Using UPET with PET-OMat-S+D3(BJ), runs at several values of the share of Sb replaced by As are made until the lattice parameter b of Sb2Se3 (Pnma) is within 0.006 Å of 3.815 Å. Runs are available only at the following settings: 0, 37.5, 62.5, 75 and 100 %.

The first run, at 100 %, gives 3.740 Å. A first run at the edge of the range gave too low a value. There is nothing further out to try, so the search moves inward to 75 %, which yields 3.804 Å. That moved in the right direction, though not far enough. The next run, at 62.5 %, gives 3.835 Å. The search ends without a match. Settings 62.5 % and 75 % are neighbours, and the target of 3.815 Å falls between their results, yet both miss the tolerance. The nearer one is 75 %, which gives 3.804 Å. Drawing a straight line between the two results puts 3.815 Å at roughly 71 %.